This entry searches 12 crystals that contain germanium for one with a density of 2.829 g/cm³, within 0.100 g/cm³. Candidates are calculated one by one with SCAN in VASP.

The table lists the mean atomic mass of all candidates, known beforehand.

| candidate | structure | mean atomic mass (u) |
|---|---|---|
| Si2GeSn | P-4m2 | 61.9 |
| SiGe5 | P2_1 | 65.2 |
| CdGeAs2 | I-42d | 83.7 |
| SiGeSn3 | Pm | 91.4 |
| Ge3C | P3m1 | 57.5 |
| Si5Ge | P-3m1 | 35.5 |
| Ti2SiGe | Pmma | 49.1 |
| Si3Ge2SnC2 | Amm2 | 46.5 |
| Ge2TeSe | R-3m | 88.0 |
| Pt3Ge | Cu3Au type | 164.5 |
| LaCo2Ge2 | I4/mmm | 80.4 |
| Si3Ge2Sn3 | Cm | 73.2 |

The choice follows a trend seen in earlier results for crystals that contain germanium. There, a higher mean atomic mass mostly means a higher density.

Run 1 is CdGeAs2. Its density comes out as 5.525 g/cm³.

Too high. Next is a crystal with a lower mean atomic mass, Si2GeSn at 61.9 u. Result: 4.245 g/cm³.

A linear estimate from the last two results gives a mean atomic mass of about 37.8 u. The nearest candidate left is Si5Ge (35.5 u). Result: 2.886 g/cm³.

This is the one that was looked for, with the target of 2.829 g/cm³ met.